For Al2GaN3 (P3m1), we look for the biaxial strain in the (0001) plane that brings the mean nearest-neighbour distance to 1.9153 Å, to within 0.0005 Å, using CHGNet 0.3.0 calculations in the chgnet package. For this, the options are 0, +1, +2 and +3 %, with nothing outside that list.

Run one is at 0 % and comes out at 1.9091 Å. +1 % comes next, because the value is too low and stretching a crystal usually moves its atoms apart. This run gives 1.9117 Å. Drawing a straight line through the last two results puts the target near +2.4 %. We run the nearest available setting, +2 %, and get 1.9151 Å. That is within tolerance of the target, so the search stops here after three runs.